Screening crystals that contain sodium by band gap

Among 10 crystals that contain sodium, the search looks for a band gap of 6.3 eV, within 0.2 eV. Each candidate receives its own calculation with r2SCAN in VASP. Each candidate already has a calculated formation energy from earlier work, listed here:

```
candidate,formation energy (eV/atom)
NaLaNb2O6 (P4/mmm),-2.995
Na3PSe4 (I-43m),-0.913
Na4Mg2SeS3 (P1),-1.320
BaNaHfBiO6 (P4_2/mmc),-2.482
NaZnSb (P4/nmm),-0.408
Na3LiBr4 (P-43m),-1.811
Na2ClF (P4/mmm),-2.393
NaPb (R-3m),-0.152
Na2PtI6 (Fm-3m),-0.816
CsNaBeF4 (P6_3),-3.271
```

For crystals that contain sodium, earlier results link a higher formation energy to a smaller band gap in most cases. The choice of the next candidate follows this trend.

The first candidate is Na3LiBr4. Its band gap is 5.0 eV. Too low. A candidate with a lower formation energy follows, namely Na2ClF at -2.393 eV/atom, and yields 6.2 eV. The search ends here, after two runs, with this crystal as the answer.